At which biaxial strain in the (0001) plane does the density of Bi3SbTe6 (R3m) reach 7.42 g/cm³, within 0.01 g/cm³? Calculations with rev-vdW-DF2 in Quantum ESPRESSO 7.5 should answer this. The available settings are -1.5, -1, -0.5 and 0 %, and no others.

The search begins at 0 %, with a result of 7.35 g/cm³. So far the result is too low. We know that stretching a crystal usually lowers its density. That points to −0.5 %, which gives 7.39 g/cm³.

Going by a straight line through the last two results, the target should be near −0.88 %. At −1 %, the nearest setting, we get 7.42 g/cm³. This meets the target, and we stop.